# Locating a target Debye temperature within crystals that contain nickel

The Debye temperature of 10 crystals that contain nickel is computed candidate by candidate at the EAM level in LAMMPS until a value of 364.99 K within 5.00 K is obtained.

The following table lists the candidates together with their mean nearest-neighbour distance, taken from earlier calculations.

| candidate | structure | mean nearest-neighbour distance (Å) |
|---|---|---|
| CoNi6Cu | P4/mmm | 2.492 |
| Ta8Ni3Pt | P422 | 2.567 |
| Fe3Co2Ni6Pd | Pm | 2.488 |
| CoNi4PdPt2 | Pmmm | 2.527 |
| FeNi4Pt3 | I4/mmm | 2.552 |
| Ni2Mo | P6_3/mmc | 2.494 |
| NiPd2Pt2 | Cm | 2.668 |
| NiAg | R-3m | 2.730 |
| Fe5Co4Ni | R-3m | 2.454 |
| Co4Ni3Cu5 | Pmm2 | 2.496 |

Earlier results for crystals that contain nickel show that a larger mean nearest-neighbour distance mostly goes with a lower Debye temperature, and this trend is used to guide the choice of candidates.

1. The first candidate, FeNi4Pt3, yields a Debye temperature of 277.02 K.
2. Since this result is too low, a crystal with a smaller mean nearest-neighbour distance is selected next: Fe3Co2Ni6Pd, with 2.488 Å, which gives 373.71 K.
3. From a straight line through the two most recent results, a mean nearest-neighbour distance of about 2.494 Å is expected to meet the target. Ni2Mo (2.494 Å) comes closest among those left and gives 363.50 K.

The target of 364.99 K is thus met by this crystal, and no further candidates were examined.